**Selecting a crystal from crystals of three elements by its maximum zone-centre phonon frequency without LO shift**

To find the crystal among 13 crystals of three elements whose maximum zone-centre phonon frequency without LO shift is 852 cm⁻¹, within 30 cm⁻¹, the candidates were calculated one by one with VASP at the r2SCAN level.

The table below gives the volume per atom for each candidate, taken from earlier calculations.

```
candidate              volume per atom (Å³)
YPO4 (I4_1/amd)                        11.9
TaW2Mo (F-43m)                         16.3
Al2CuRu (P4/mmm)                       13.1
In3Sb2P (I-4m2)                        31.8
Al5As3P2 (R3m)                         21.9
CsSN (Amm2)                            26.1
Cd3HgSe4 (P3m1)                        29.1
AlGa3Sb4 (P3m1)                        29.0
Si7GeC8 (F-43m)                        10.5
LaPtSb (half-Heusler)                  26.6
CaBe2As2 (P-3m1)                       17.7
AlWS4 (Cmmm)                           19.0
KGdO2 (R-3m)                           16.6
```

Among crystals of three elements, previous results suggest that when the volume per atom is larger, the maximum zone-centre phonon frequency without LO shift is mostly lower, so this relation was used to select candidates.

1. The first candidate is Al5As3P2, whose maximum zone-centre phonon frequency without LO shift comes out as 461 cm⁻¹.
2. Because the last result is too low, Al2CuRu was taken next, as its volume per atom of 13.1 Å³ is smaller, and the calculation gives 421 cm⁻¹.
3. Contrary to the rule of thumb, the result for Al2CuRu went away from the target, showing that the volume per atom is not all that counts, and so the search carries on. Because the last result is too low, Si7GeC8 was taken next, as its volume per atom of 10.5 Å³ is smaller, and the calculation gives 839 cm⁻¹.

This meets the target of 852 cm⁻¹ within the tolerance, so the search ends with this crystal after three runs.